Screening of crystals of space group Pc for a given Young's modulus

Candidates are taken from 10 crystals of space group Pc and calculated one by one with SevenNet at the SevenNet-l3i5 level, until one has a Young's modulus within 6 GPa of 124 GPa.

The volume per atom of each candidate is known from earlier calculations:

<table>
<tr><th>candidate</th><th>volume per atom (Å³)</th></tr>
<tr><td>AlGa2BAs2N2</td><td>14.982</td></tr>
<tr><td>HfWO4</td><td>11.744</td></tr>
<tr><td>ZrSnS4</td><td>21.203</td></tr>
<tr><td>Na2CaZrS4</td><td>21.799</td></tr>
<tr><td>MgZnPI</td><td>28.281</td></tr>
<tr><td>Mg2SiGeN4</td><td>11.479</td></tr>
<tr><td>TiWO4</td><td>10.844</td></tr>
<tr><td>HfSnS4</td><td>20.860</td></tr>
<tr><td>Li2AlGaO4</td><td>10.829</td></tr>
<tr><td>ZrGeO4</td><td>11.008</td></tr>
</table>

Among crystals of space group Pc, a larger volume per atom has mostly gone with a lower Young's modulus in earlier results, and the search uses this.

Candidate 1: MgZnPI, result 31 GPa.

This is too low, so a crystal with a smaller volume per atom is next: HfSnS4, with 20.860 Å³. It gives 66 GPa.

The result falls short of the target. The next choice, AlGa2BAs2N2, has a smaller volume per atom of 14.982 Å³ and gives 72 GPa.

Since the value is below the target, Li2AlGaO4 is chosen for its smaller volume per atom (10.829 Å³). Result: 125 GPa.

This is the crystal being searched for, and the search ends.